Using PBEsol in VASP, I vary the strain along [100] under uniaxial stress until the volume per atom of Zr2InCo2 (P4/mbm) is 16.555 Å³ to within 0.010 Å³. For this, I am restricted to runs at -3, -1.5, 0, +1.5 and +3 %.

I started at 0 % and got 16.413 Å³. Result is too low. From physics, stretching a crystal usually gives it more volume. Next I ran +3 %, and it gave 16.557 Å³. That matches 16.555 Å³ within tolerance. Done.